# How to find the share of F replaced by H that gives NaF (rock salt) a wanted transverse speed of sound

Our question is simple to state: what share of F replaced by H brings the transverse speed of sound of NaF (rock salt) to 3.38 km/s, to within 0.01 km/s? Calculations with PBEsol in VASP will tell us. Runs are available at 0, 25, 50, 75 and 100 % and at no other settings.

A first calculation at 50 % yields 3.47 km/s. The value is above the target, but a single run does not show the direction. A second run at 25 % gives 3.41 km/s. We are closer but not there yet. A run further on, at 0 %, gives 3.38 km/s. That is within the tolerance, and no further runs are needed.